This part of the work searches over pressure for PI5 (P4/nmm) until its lattice parameter a matches 7.9398 Å to within 0.0200 Å, using rev-vdW-DF2 calculations in Quantum ESPRESSO. Runs are only possible at 0, 2, 4 and 8 GPa.

We started at 4 GPa and got 8.1251 Å.

So far the result is too high. Since pressure usually shortens the lattice parameters, we moved to 8 GPa next, and that gave 7.9493 Å.

This meets the target of 7.9398 Å within the tolerance, and the search is finished.